Candidates: 8 films that contain magnesium. Wanted: an electron affinity of 4.7 eV, allowing 0.1 eV. Each is calculated in turn with PBE in VASP. These calculations use geometries relaxed earlier with LDA.

Table of band gaps for the candidates, taken from earlier calculations:

| candidate | crystal structure | film | band gap (eV) |
|---|---|---|---|
| MgSnSeS(11-20) | R3m | 7.8 Å | 1.3 |
| Mg3Cd2O5(110) | – | 8 Å, Cd at the surface | 1.0 |
| MgSnN2(11-20) | R3m | 10.1 Å | 0.2 |
| MgV2O6(110) | C2/m | 12.7 Å | 2.5 |
| MgO(110) | – | 8 Å, Mg at the surface | 2.9 |
| MgSnTeS(11-20) | R3m | 18.3 Å | 0.5 |
| MgGeO3(11-20) | R-3 | 4.9 Å | 2.8 |
| MgZn2S3(010) | Cm | 5.7 Å | 2.7 |

Within films that contain magnesium, earlier results suggest that a larger band gap mostly means a smaller electron affinity. Candidates picked with that in mind.

The first crystal calculated is MgGeO3(11-20), giving 4.0 eV. Since the last result is too low, tried MgSnSeS(11-20) (a smaller band gap, 1.3 eV) and got 3.3 eV. The result for MgSnSeS(11-20) runs counter to the rule and away from the target, which shows the band gap is not all that matters. The search goes on. Going to a smaller band gap because the value is too low: MgSnTeS(11-20), band gap 0.5 eV, result 3.7 eV. Going to a smaller band gap because the value is too low: MgSnN2(11-20), band gap 0.2 eV, result 4.7 eV. This crystal meets the target of 4.7 eV. Search ended after four runs.